Finding the share of Ta replaced by Cr that gives Ta2O5 (Pmmn) a chosen lattice parameter a

The aim is to find the share of Ta replaced by Cr at which Ta2O5 (Pmmn) has a lattice parameter a of 3.8290 Å, within 0.0030 Å. The runs use PBEsol in the unnamed code. Calculations are available only at 0, 6.25, 12.5 and 25 %.

The search starts at 12.5 %. This gives 3.8210 Å. The value is below the target. The direction is not yet known, so a second run follows at 25 %. The result is 3.7862 Å. The value moved away from the target. So 0 %, in the other direction, is tried next. It gives 3.8384 Å. The last two runs define a straight line. It meets the target at about 4.5 %. The next run is at 6.25 %, the nearest setting. The result is 3.8295 Å. This is close enough to the target. The search took four runs in all.